# Finding a crystal with a target minimum optical phonon frequency among crystals of space group Cm that contain phosphorus

Using VASP at the r2SCAN level, I search 8 crystals of space group Cm that contain phosphorus for a minimum optical phonon frequency of 58 cm⁻¹, with a tolerance of 1 cm⁻¹, calculating one candidate at a time. Each candidate's mean atomic mass is known in advance, as listed in the following table.

```
candidate    mean atomic mass (u)
Ga4As3P                     66.83
Al4Sb2AsP                   57.17
AlGaIn2AsP3                 61.77
In3SbAsP                    95.35
Ga3SbAsP                    72.80
B3SbAsP                     43.35
Al3SbAsP                    51.43
Al2InSbP2                   58.75
```

Among crystals of space group Cm that contain phosphorus, a higher mean atomic mass has mostly gone with a lower minimum optical phonon frequency in earlier results, and I rely on this to choose among the candidates. I start with Al3SbAsP, whose minimum optical phonon frequency comes out as 85 cm⁻¹. The value lies above the target, so I select AlGaIn2AsP3, with a higher mean atomic mass of 61.77 u. I find 53 cm⁻¹. Drawing a straight line through the two most recent results, I place the target at a mean atomic mass of about 60.15 u. Among those left, Al2InSbP2 (58.75 u) lies nearest and gives 72 cm⁻¹. For a target of 58 cm⁻¹, the results so far narrow the expected mean atomic mass to the interval from 58.75 u to 61.77 u. None of the untried candidates lies within this interval, and the search therefore ends without a hit. The best result, obtained for AlGaIn2AsP3, was 53 cm⁻¹.